So, for SiC2 (P3m1): which biaxial strain in the (0001) plane brings its maximum zone-centre phonon frequency without LO shift to 1119 cm⁻¹, to within 1 cm⁻¹? We'll work it out with PBE, using VASP 6.6.1. We can only run it at -3.6, -2.4, -1.2 and 0 %, so those are the settings to pick from.

We start at 0 % and get 1104 cm⁻¹.

Here the first run already used the outermost setting and landed too low. With only one side left to try, we take -2.4 %, and the result is 1119 cm⁻¹.

So we're within the tolerance, and that ends the search.